Finding the biaxial strain in the (001) plane that gives Y2Re4SiGeC2 (Amm2) the wanted mean nearest-neighbour distance

The task is to determine the biaxial strain in the (001) plane that brings the mean nearest-neighbour distance of Y2Re4SiGeC2 (Amm2) to 2.207 Å ± 0.001 Å, by calculations with r2SCAN in VASP. No setting other than -3.6, -2.4, -1.2 and 0 % is available for a run.

The search begins at −1.2 %, which gives 2.199 Å.

The current result is too low, and stretching a crystal usually moves its atoms apart. This points to 0 % as the next setting. The run there gives 2.207 Å. The target was 2.207 Å. This result is within the tolerance, so no further run is needed.